Here we search for the share of Br replaced by Cl that brings the volume per atom of BeBr2 (Ibam) to 24.03 Å³ within 0.30 Å³, using r2SCAN+D3(BJ) in GPAW 26.7.0. Keep in mind that runs are possible only at 0, 25, 50, 75 and 100 %.

The starting run at 100 % comes out at 21.31 Å³. The first run used a setting at one end of the range, and its value came out too low. That leaves only settings on one side, so the next run uses 75 %, which gives 22.77 Å³.

Fitting a straight line through the last two results gives about 53 %. The next run is at 50 %, as close as we can get, and it gives 24.10 Å³. This matches the target of 24.03 Å³ within the tolerance, so the search stops after three runs.